This protocol describes a search through 13 crystals that contain lithium for a formation energy of -0.818 eV/atom, within 0.100 eV/atom. The candidates are calculated one by one with MACE at the MACE-MPA-0 level.

The table below lists the mean nearest-neighbour distance of each candidate, known from earlier calculations.

| candidate | mean nearest-neighbour distance (Å) |
|---|---|
| Li2ZnSiSe2S2 (C2) | 2.29 |
| Li3Sb (Fm-3m) | 2.84 |
| LiHf2BiO6 (Fm-3m) | 2.22 |
| LiBiO3 (R-3) | 2.13 |
| NaLiTiCu2Se4 (P-42m) | 2.50 |
| NaLiLa2Ti4O12 (P1) | 1.97 |
| Li2Pd3Se8S (R-3m) | 2.54 |
| KNaLi6Pb2O8 (P1) | 2.05 |
| LiCdSn (P6_3/mmc) | 2.98 |
| Li4SnO4 (Cmcm) | 1.98 |
| LiAgIBr (R3m) | 2.86 |
| Na2Li2TaNb3O12 (R3) | 1.98 |
| LiRu2W (Heusler) | 2.62 |

Earlier results for crystals that contain lithium show that those with a larger mean nearest-neighbour distance mostly have a higher formation energy. This guides the choice of the next candidate.

We begin with Li2Pd3Se8S. Result: -0.306 eV/atom.

Since we are above the target, we move to a smaller mean nearest-neighbour distance. Li2ZnSiSe2S2, at 2.29 Å, gives -0.912 eV/atom.

The search is complete: this is the crystal we were after, found after two runs.